### Picking out a crystal of wanted band gap from crystals that contain germanium

Among 11 crystals that contain germanium, we look for a band gap of 3.36 eV within 0.10 eV. Candidates are run one after another with HSE06@PBE in GPAW 26.7.0. Structural relaxation was done separately, with PBE+D3(BJ).

The candidates and their known mean atomic masses are as follows.

```
candidate     structure  mean atomic mass (u)
GePbAsP             R3m                 96.43
Hg2GeO4            Fddd                 76.83
CaGeF4           P4/nmm                 31.45
SiGeCO2          C222_1                 28.94
GeSnP2              R3m                 63.32
GeO2               I4/m                 34.88
GeSnBi3SbTe8         Cm                140.06
SiGeP2               Cm                 40.67
Ga4GeS8            C2/m                 46.77
ZrHfGe2O8          Pmm2                 45.25
GeSnS4           I4_1/a                 53.26
```

For crystals that contain germanium, earlier results mostly pair a higher mean atomic mass with a smaller band gap. Candidates are picked with this in mind.

We start with GeSnP2, which gives 0.78 eV.

With the result too low, we turn to SiGeCO2, which has a lower mean atomic mass (28.94 u). Result: 3.43 eV.

This crystal is the one sought, so the search ends after two runs.